# Finding the biaxial strain in the (0001) plane that gives a target minimum direct gap for CuScO2 (P6_3/mmc)

Target: minimum direct gap of CuScO2 (P6_3/mmc) equal to 4.67 eV within 0.01 eV, varying biaxial strain in the (0001) plane. Method GLLB-SC, code GPAW. Before these calculations, all crystal structures were relaxed with PBEsol. Only -3, -2, -1 and 0 % can be run, and nothing in between.

Starting at -1 % gives 4.80 eV.

That is too high, and one run does not show which direction helps, so I ran 0 % as well: 4.85 eV.

From a linear estimate the target lies at about -3.6 %, so next is -3 %, the closest available. It gives 4.67 eV.

That is close enough to 4.67 eV to be within the tolerance, so no further runs are needed.